Among 14 crystals of three elements, we look for a Debye temperature of 549 K, within 20 K, by computing one candidate at a time with PET-OMat-S in UPET.

For each candidate, the volume per atom is known from earlier calculations, as the following table shows.

```
candidate,structure,volume per atom (Å³)
TiAl2Ni,Pmc2_1,14.42
Ga2SnTe,I-42d,31.43
AlNi2Ge,Heusler,12.24
Ni6MoSn,P2_1/m,12.36
Si7Ge3C2,Cm,17.28
HfVN2,P-6,11.00
Al3As2P,Cm,22.61
ZnCo6P4,P-6m2,11.27
ZrWN,P3m1,14.04
VWC2,Pmm2,9.90
KMgBi,P4/nmm,34.77
Sr2MgS3,P-3m1,24.27
Al6SbN5,Cm,13.02
Cd5Te2S3,R3m,30.01
```

The choice of candidates follows a trend seen in earlier results for crystals of three elements. In these, a larger volume per atom usually comes with a lower Debye temperature.

We start with KMgBi and obtain a Debye temperature of 167 K. The value falls short of the target. We therefore choose ZrWN, whose volume per atom is smaller at 14.04 Å³, and obtain 387 K. This is too low, so we turn to a crystal with a smaller volume per atom: VWC2, with a volume per atom of 9.90 Å³, gives 660 K. From a straight line through the two most recent results, the target corresponds to a volume per atom of about 11.58 Å³. The closest remaining crystal is ZnCo6P4 (11.27 Å³), with a result of 502 K. Since the result is too low, the next candidate has a smaller volume per atom. HfVN2 (11.00 Å³) gives 535 K. This crystal is therefore the one we look for, and the search ends.